I search 11 single layers for an ionisation energy of 7.155 eV, allowing 0.050 eV. One candidate at a time, I compute the ionisation energy with HSE06 in Quantum ESPRESSO 7.5. The structures used here had already been relaxed with PBEsol. The table below shows the band gap for every candidate, taken from earlier calculations.

```
candidate   band gap (eV)
AgI                  3.21
LiBrO4               5.42
AgBr                 2.95
WMoO4                1.76
TiCrCl6              2.02
MnCdBr2Cl2           4.09
ZrHf4TiS12           1.47
AgCl                 3.27
BP                   1.34
CdI2                 3.51
MoS3                 1.05
```

In earlier results for single layers, the ionisation energy is mostly higher when the band gap is larger. This tells me which candidate to try. My first choice is LiBrO4, which gives 9.616 eV. The result is above the target. Next I try TiCrCl6, whose band gap is smaller (2.02 eV), and obtain 6.662 eV. A linear estimate from the last two results gives a band gap of about 2.59 eV. The closest remaining candidate is AgBr (2.95 eV), which yields 7.158 eV. With this I have found the crystal for the target of 7.155 eV after three runs.